Which of 8 crystals that contain zirconium has an elastic constant C13 of 100 GPa, within 3 GPa? The elastic constant C13 is calculated for one candidate at a time with EAM in LAMMPS 22 Jul 2025. For each candidate, the volume per atom has already been calculated. These values are as follows.

```
candidate         volume per atom (Å³)
Zr2Ta (P3m1)                     21.17
ZrTiTa12 (R-3)                   18.28
ZrTaW2Mo4 (R-3m)                 16.64
ZrPt8 (I4/mmm)                   15.98
ZrTa (R-3m)                      20.61
Zr2Ta3 (R-3m)                    19.82
Zr2FePd3 (R-3m)                  16.69
Zr4CoAu (I422)                   20.52
```

Among crystals that contain zirconium, a larger volume per atom has in earlier results mostly gone together with a lower elastic constant C13. The search makes use of this tendency.

The first result, for Zr2Ta3, is 109 GPa. The result is too high, so a crystal with a larger volume per atom is taken next: ZrTa, with a volume per atom of 20.61 Å³. It gives 74 GPa. A straight line through the last two results puts the target at a volume per atom of about 20.02 Å³. Of the remaining candidates, Zr4CoAu comes closest (20.52 Å³), and it gives 101 GPa. This candidate satisfies the target within the tolerance, which completes the search after three runs.